## Share of Ge replaced by Zr as a handle on the elastic constant C11 of Si3Ge3N8 (R-3m)

The question here is which share of Ge replaced by Zr brings the elastic constant C11 of Si3Ge3N8 (R-3m) to 304.9 GPa, with a tolerance of 7.0 GPa. The runs were done with PET-OMat-S in UPET 0.3.1. The set of possible settings is limited to 0, 33.3, 66.7 and 100 %.

At 0 %, the first result is 560.9 GPa. Starting from an extreme setting gave a value that is too high. That leaves settings on one side only, and the next run, with 33.3 %, gives 477.0 GPa. The last step went the right way but not far enough, so we go further, to 66.7 %. It gives 319.9 GPa. That moved toward the target but not far enough. The next run, at 100 %, gives 285.4 GPa. No setting meets the target of 304.9 GPa. The neighbouring settings 66.7 % and 100 % give results on either side of it, but neither falls within the tolerance. The closer one is 66.7 %, with 319.9 GPa. A straight line between the two results reaches the target at about 81 %.

Here is the full list of runs, kept in the order in which they were made.

```
share replaced (%)  C11 (GPa)
0                       560.9
33.3                    477.0
66.7                    319.9
100                     285.4
```